## Picking one of the crystals of space group Pmn2_1 by its shear modulus

Using LDA in CP2K, the shear modulus of 12 crystals of space group Pmn2_1 is calculated one at a time until one comes to 46.3 GPa, within 2.0 GPa. From earlier calculations, the mean nearest-neighbour distance of each candidate is already known. Here they are:

```
candidate  mean nearest-neighbour distance (Å)
In2TeS                                  2.6144
ZrTiN                                   2.1132
GaAlSb2                                 2.6263
MgZnO2                                  1.9557
Al2SbAs                                 2.4869
Bi2PICl2                                2.7311
Cd2TeSe                                 2.6585
Al2AsP                                  2.3709
In2PBr                                  2.6337
Cd2TeS                                  2.5805
Ge7C                                    2.1992
Cd2SeS                                  2.5371
```

What helps here is that, for crystals of space group Pmn2_1, earlier results show a larger mean nearest-neighbour distance mostly going with a lower shear modulus. I picked candidates on that basis.

I started with Cd2SeS, which gave 17.4 GPa.

That is too low, so the next candidate has a smaller mean nearest-neighbour distance: Ge7C, with 2.1992 Å. It gave 58.9 GPa.

A linear estimate from the last two results points to a mean nearest-neighbour distance of about 2.3018 Å. I took Al2AsP, the nearest of those left with 2.3709 Å, and got 46.0 GPa.

Since that is close enough to 46.3 GPa, this crystal is the one the search was meant to find, and the search ends after three runs.